### Finding the biaxial strain in the (001) plane that gives CoGe (C2/m) the wanted volume per atom

For CoGe (C2/m), the aim was to find the biaxial strain in the (001) plane at which the volume per atom reaches 14.400 Å³, to within 0.040 Å³. The calculations were made with PBE in CP2K. The calculations can only be carried out at 0, +1.5, +3 and +4.5 %, so the answer is limited to these settings.

The starting point was 0 %, where the result was 13.525 Å³. It is known that stretching a crystal usually gives it more volume. As the value was too low, the next run used +3 %, and the result was 14.099 Å³. On a straight line through the two latest runs, the target falls at about +4.6 %. The run at +4.5 %, the closest available, gave 14.392 Å³. As this is within the tolerance, no further runs were needed. The search took three runs in total.